Setting the density of CdHgTeSe (Pmm2) by means of biaxial strain in the (010) plane

The density of CdHgTeSe (Pmm2) depends on the biaxial strain in the (010) plane. The aim is a value of 6.846 g/cm³, within 0.020 g/cm³. The runs use r2SCAN in GPAW. Calculations are available only at -4.5, -3, -1.5 and 0 %.

The starting point is 0 %. There the value is 6.701 g/cm³. A result that is too low calls for a change of setting. The change is chosen because stretching a crystal usually lowers its density. -3 % is taken next. It yields 6.914 g/cm³. A linear estimate from the last two runs puts the target near -2.0 %. The closest setting that can be used is -1.5 %. The run there gives 6.806 g/cm³. No setting meets the tolerance. The target of 6.846 g/cm³ falls between the results for -3 % and -1.5 %. These two settings are neighbours. -1.5 % comes closest, at 6.806 g/cm³. Linear interpolation puts the target at about -2.1 %.